The aim is to find, among 15 crystals that contain chlorine, a crystal whose effective hole mass equals 0.98 mₑ to within 0.05 mₑ. Candidates are evaluated successively by LDA calculations with FLEUR MaX-R8.1. All calculations were performed on structures previously relaxed at the PBEsol level. Earlier calculations provide the minimum direct gap for every candidate, as summarised in the following table.

| candidate | structure | minimum direct gap (eV) |
|---|---|---|
| CsPbBrCl2 | P4/mmm | 1.5 |
| Cs2Pb2BrCl5 | Cmmm | 1.8 |
| PbCl2 | fluorite | 3.7 |
| SrCl2 | fluorite | 5.1 |
| CuCl | zinc blende | 0.5 |
| LiCl | wurtzite | 5.6 |
| BaCl2 | fluorite | 5.3 |
| Cs3RbCl4 | Im-3m | 4.7 |
| Na4Br3Cl | Pm-3m | 4.0 |
| AgCl | wurtzite | 0.9 |
| NaCl | rock salt | 4.8 |
| SrClF | P4/nmm | 5.6 |
| K3BaSe2Cl | P4/mmm | 0.9 |
| CaCl2 | fluorite | 4.5 |
| K2TeCl6 | Fm-3m | 2.6 |

Earlier results for crystals that contain chlorine show that those with a larger minimum direct gap mostly also have a larger effective hole mass. This tendency guides the choice of candidates. Calculation of the effective hole mass of Cs2Pb2BrCl5, the first candidate, gives 0.19 mₑ. The result being too low, the search proceeds to SrCl2, whose minimum direct gap of 5.1 eV is larger. It returns 1.00 mₑ. Accordingly, this is the crystal in question, and the search ends here.